## The volume per atom of TiFe2Sn (Heusler) as a function of biaxial strain in the (001) plane, with a search for a target value

Here I determine, with CHGNet 0.3.0 calculations in the chgnet package, the biaxial strain in the (001) plane at which TiFe2Sn (Heusler) has a volume per atom of 13.91 Å³ within 0.01 Å³. I can give results for -1, -0.5, 0, +0.5 and +1 % only, since these are the settings at which runs are possible.

My first run is at 0 % and yields 13.82 Å³.

The value so far is too low. Since stretching a crystal usually gives it more volume, I moved to +1 %, which gave 13.91 Å³.

This result is within the tolerance, which ends the search after two runs.